The question is at which strain along [001] under uniaxial stress the volume per atom of BaSrTiSnO6 (Pmmm) reaches 13.184 Å³, within 0.005 Å³. This can be answered with calculations using rigid-ion Morse in LAMMPS. Of all the settings one might want, only 0, +0.5, +1 and +1.5 % can actually be computed.

Starting at 0 %, the calculation gives 13.084 Å³.
Here it helps to recall that stretching a crystal usually gives it more volume. The value is currently too low, so the next run uses +0.5 % and gives 13.117 Å³.
A linear estimate based on the last two runs suggests +1.52 %. The closest setting is +1.5 %, and the calculation there gives 13.185 Å³.
This result is close enough to 13.184 Å³, and the search ends after three runs.